Adjusting the biaxial strain in the (0001) plane to set the minimum direct gap of GaAlN2 (P3m1)

The search concerned GaAlN2 (P3m1): at which biaxial strain in the (0001) plane would its minimum direct gap be 3.01 eV, within 0.01 eV? It was carried out with SCAN in VASP. The crystal structures had been relaxed beforehand with PBE. No settings other than -2, -1, 0, +1 and +2 % could be used for the runs.

At 0 %, the first calculation yielded 2.98 eV. As the result lay below the target and the direction was not yet known, a second run was made at -2 %. This gave 3.03 eV.

A straight line through the two most recent runs met the target at roughly -1.2 %. Since -1 % was the nearest available setting, it was taken next. It gave 3.01 eV. The result was therefore close enough to the target of 3.01 eV, and no further runs were made.